I look for the pressure that gives Ni2PtSi3Ge3 (Amm2) a density of 8.448 g/cm³, within 0.040 g/cm³. Method: PBEsol, run in VASP 6.6.1. I have no settings other than 0, 4, 8, 12 and 16 GPa to work with.

The first run, at 8 GPa, gives 8.221 g/cm³. So far the result is too low. I know that pressure raises the density. That points to 16 GPa, and there I got 8.604 g/cm³.

The last two points, joined by a straight line, put the target near 12.7 GPa. Closest available: 12 GPa. It gives 8.421 g/cm³. This is close enough to 8.448 g/cm³. The search ends after three runs.